Using PET-OMat-S in UPET 0.3.1, we vary the share of Hf replaced by Zr for Hf2S (P6_3/mmc) until its lattice parameter b comes to 5.86 Å, within 0.01 Å. We can run the calculations at 0, 37.5, 50, 87.5 and 100 %, and at no other settings.

The first run, at 87.5 %, gives 5.94 Å. We are above the target and cannot yet tell which way to move, so we run at 50 %. The result is 5.91 Å. We are closer, but not there yet. Going further, to 37.5 %, gives 5.90 Å. That moved toward the target but not far enough. The next run, at 0 %, gives 5.86 Å. This is within the tolerance, so the search ends here.

For reference, here are all the runs in the order they were carried out.

\begin{tabular}{lr}
\hline
share replaced (\%) & b (Å) \\
\hline
87.5 & 5.94 \\
50 & 5.91 \\
37.5 & 5.90 \\
0 & 5.86 \\
\hline
\end{tabular}